Search among zirconium-doped crystals that contain carbon for a target change in volume per atom

Search over 11 zirconium-doped crystals that contain carbon for a change in volume per atom of 0.8 %, within 0.1 %. Method: PET-MAD-S 1.6. Program: UPET. One candidate per run. Known distance to the site's neighbours, taken from earlier calculations, per candidate:

```
candidate	crystal structure	defect	mean distance to neighbours (Å)
HfTiCN	R3m	Zr-doped, cell of 28 atoms	2.2725
Hf2Ta2CN3	P-6m2	Zr-doped, cell of 32 atoms	2.2984
Ti3CN2	P-3m1	Zr-doped, cell of 24 atoms	2.1874
Hf3TiC4	C2/m	Zr-doped, cell of 32 atoms	2.3225
TaC	rock salt	Zr-doped, cell of 54 atoms	2.2873
TiTa2NbC4	R3m	Zr-doped, cell of 32 atoms	2.2761
HfNbC2	P4/mmm	Zr-doped, cell of 32 atoms	2.2883
Ti2CN	P4/mmm	Zr-doped, cell of 32 atoms	2.2180
TiNbC2	R-3m	Zr-doped, cell of 28 atoms	2.2671
TiSiC2	P6_3mc	Zr-doped, cell of 32 atoms	2.1255
Ta3Mo2C5	C2/m	Zr-doped, cell of 30 atoms	2.2821
```

For zirconium-doped crystals that contain carbon, earlier results indicate that the change in volume per atom is mostly smaller where the distance to the site's neighbours is larger. The search uses this to decide which candidate to try.

Zr-doped HfNbC2 is calculated first. It gives 0.3 %. This is too low. The next candidate is Zr-doped TiNbC2, whose distance to the site's neighbours is smaller, at 2.2671 Å. It gives 1.9 %. By a straight line through the two latest results, the target lies near a distance to the site's neighbours of 2.2817 Å. Zr-doped Ta3Mo2C5 is closest among the rest, at 2.2821 Å, and gives 0.8 %. This is the crystal searched for. The search ends.